The pressure at which Al2SiO5 (P-1) reaches the wanted volume per atom

To find the pressure that gives Al2SiO5 (P-1) a volume per atom of 9.02 Å³ (within 0.01 Å³), I ran LAMMPS 22 Jul 2025 with rigid-ion Morse at several settings. Keep in mind that the settings are limited to 0, 1.5, 3 and 4.5 GPa.

I began with a run at 0 GPa. It came out at 9.09 Å³. The value is too high. From physics, pressure lowers the volume per atom. So the next run uses 3 GPa. The result is 8.96 Å³. From the last two runs, a linear estimate gives roughly 1.6 GPa. So I ran 1.5 GPa, the nearest setting. That gave 9.02 Å³. This lies within the tolerance of the target. The search took three runs.